Sought: the pressure that brings the band gap of Si7Ge (Amm2) to 0.400 eV, within 0.006 eV. Each run uses PBE in Quantum ESPRESSO. The structures used here had earlier been relaxed with PBEsol. The available settings are 0, 1.5, 3, 4.5 and 6 GPa. No other setting can be run.

The first run, at 0 GPa, gives 0.500 eV.

The opening run, at the extreme setting, gave a value above the target. That leaves settings on a single side, and 3 GPa came next, with a result of 0.443 eV.

The step helped but fell short. Further on, at 6 GPa, the result is 0.387 eV.

Since the target falls between the results at 3 GPa and 6 GPa, the next run is at 4.5 GPa, between them. It gives 0.415 eV.

No available setting meets the tolerance. The target of 0.400 eV falls between the results of the adjacent settings 4.5 GPa and 6 GPa, with 6 GPa the closer at 0.387 eV. By linear interpolation the target would be reached at about 5.3 GPa.